Using PBE in the unnamed plane-wave code, we work through 11 crystals that contain yttrium, one at a time, in search of a density of 6.874 g/cm³ within 0.200 g/cm³.

Each candidate comes with a known mean atomic mass, collected in the table below.

```
candidate,structure,mean atomic mass (u)
RbYSi2,P4/mmm,57.6
Y2Hf,I4/mmm,118.8
YTl4P,F-43m,156.2
Na4Y3N,Pm-3m,46.6
YPdCl5,P4/mmm,53.2
YGe3Sb,Pm-3m,85.7
YBe,CsCl type,49.0
Gd2YN3,P-3m1,74.2
Y2AlN3,P-3m1,41.1
Y3Cr,Cu3Au type,79.7
Y2ScAu,P-3m1,104.9
```

Earlier results establish a rule that holds for crystals that contain yttrium: the mean atomic mass and the density mostly rise together. This rule steers the search.

1. The search starts at YBe, whose density is 4.070 g/cm³.
2. Since the result is too low, the next candidate has a higher mean atomic mass. We choose Y2ScAu (104.9 u) and obtain 6.182 g/cm³.
3. A straight line through the last two results puts the target at a mean atomic mass of about 123.2 u. Of the remaining candidates, Y2Hf comes closest, with 118.8 u, and gives 6.880 g/cm³.

This crystal is the one the search looks for, so it ends here.